The aim here is to find the thickness of a film with (110) faces at which Li2O (antifluorite) has a minimum direct gap of 4.851 eV, within 0.004 eV. The calculations use HSE06@PBE in GPAW 26.7.0. The structures used here come from an earlier relaxation with PBE. Keep in mind that results exist only at 4.9, 8.2, 11.5 and 14.7 Å.

We start at 4.9 Å, which gives 4.598 eV. At the end of the range, the first run gave a value that is too low. That leaves settings on one side only. Next is 8.2 Å, which gives 4.793 eV.

The direction was right, the distance not yet. The next run, at 14.7 Å, gives 4.864 eV. Somewhere between 8.2 Å and 14.7 Å the target is reached. A run at 11.5 Å, in that range, gives 4.853 eV. This is close enough to the target of 4.851 eV, and the search ends after four runs.